Which of 11 films with (11-20) faces that contain tellurium has a band gap of 2.433 eV, within 0.080 eV? We calculated the band gap for one candidate at a time with r2SCAN in the unnamed code.

For each candidate, the mean nearest-neighbour distance from earlier calculations is as follows:

| candidate | crystal structure | film | mean nearest-neighbour distance (Å) |
|---|---|---|---|
| GeSn4Te4Se(11-20) | R3m | 6.5 Å | 2.7718 |
| Cd5TeSeS3(11-20) | R3m | 4.2 Å | 2.5164 |
| GaHgSbTe(11-20) | R3m | 4.4 Å | 2.6402 |
| Zn6Cd2TeS7(11-20) | – | 8 Å, Te at the surface | 2.3269 |
| ZnInAsTe(11-20) | R3m | 6.4 Å | 2.5229 |
| LiGaTe2(11-20) | – | 11 Å, Te at the surface | 2.5762 |
| GaBiTeO6(11-20) | P312 | 10.4 Å | 1.9356 |
| Pd2Te3(11-20) | R-3 | 10.6 Å | 2.6711 |
| Hg3TeS2(11-20) | P3m1 | 4.4 Å | 2.5312 |
| Zn2BeTeSe2(11-20) | P3m1 | 4.0 Å | 2.2969 |
| MgZn4Te5(11-20) | R3m | 8.7 Å | 2.6162 |

Among earlier results for films with (11-20) faces that contain tellurium, those with a larger mean nearest-neighbour distance mostly have a smaller band gap, which guides the choice here. For Zn2BeTeSe2(11-20), the first candidate, the band gap is 3.188 eV. The result is above the target, so we moved to Cd5TeSeS3(11-20), whose mean nearest-neighbour distance is larger at 2.5164 Å. It gives 2.420 eV. That identifies the crystal sought, and no further candidates are needed.